The task is to locate the share of Te replaced by S for which the volume per atom of CdTe (zinc blende) equals 29.67 Å³, with a tolerance of 0.50 Å³. All runs use PET-OMat-S in UPET. Calculations are available only at 0, 25, 50, 75 and 100 %, so the question can be answered only for these settings.

The search begins at 25 %, where the result is 33.61 Å³. The value is too high. Since one run alone does not indicate the direction, a second calculation follows at 0 %, yielding 36.38 Å³. A linear estimate based on the last two results gives about 61 %. At 50 %, the nearest available setting, the value is 30.98 Å³. Since the last step did not go far enough, the setting is moved further in the same direction, to 75 %, where the result is 28.53 Å³. The target 29.67 Å³ falls between the results for 50 % and 75 %, which are adjacent settings. Both miss the tolerance. Closest: 75 %, at 28.53 Å³. A straight line between the two results crosses the target near 63 %.